**In search of the right strain along [001] under uniaxial stress: the uniaxial stress of GaInN2 (Cm)**

My question here is simple: what strain along [001] under uniaxial stress brings the uniaxial stress of GaInN2 (Cm) to -1.70 GPa, give or take 0.20 GPa? To find out, I ran PBEsol calculations in VASP 6.6.1. I could only run the calculations at -1, -0.5, +0.5 and +1 %, so the answer has to come from those settings.

The first calculation, at +0.5 %, comes out at 0.91 GPa. So far the value was too high. It is well established that more stretching needs more tensile stress, so the next setting to try was -0.5 %, and it gave -0.90 GPa. By a straight line through the last two points, the target should lie around -0.94 %. At -1 %, the nearest setting, the result is -1.79 GPa. This falls within the tolerance, and I stopped there.

The following table collects each of the runs mentioned so far, from first to last.

| strain (%) | uniaxial stress (GPa) |
|---|---|
| 0.5 | 0.91 |
| -0.5 | -0.90 |
| -1 | -1.79 |